We search for the biaxial strain in the (100) plane that brings the strain normal to the plane of SrHfTiPbO6 (I-4) to 1.54 %. The tolerance is 0.10 %. All runs use PBE in CP2K 2026.2. Calculations can be done for -2, -1, +1 and +2 % and for no other setting.

The first run, at +1 %, gives -0.65 %.

The value so far is too low. We know that a crystal that is stretched in a plane usually gets thinner across it. This points to -2 % as the next setting. It gives 1.55 %.

The result lies within the tolerance. No further runs are needed.

By interpolation, the value would be exactly 1.54 % at about -1.99 %.